For BaCa3O4 (C2/m), we search for the biaxial strain in the (010) plane that gives a volume per atom of 16.01 Å³ within 0.03 Å³, calculating each setting with PET-OMat-S in UPET 0.3.1. Keep in mind that calculations are available only at -2.25, -1.5, -0.75 and 0 %, so the answer has to be one of these settings.

The first run, at 0 %, gives 16.20 Å³. So far the result is too high. Recall that stretching a crystal usually gives it more volume. Following that, we try -1.5 % next and obtain 15.86 Å³. Drawing a straight line through the last two results, we expect the target at about -0.84 %. The nearest setting we can use is -0.75 %, and it gives 16.03 Å³. That is close enough to the target of 16.01 Å³, and the search ends after three runs.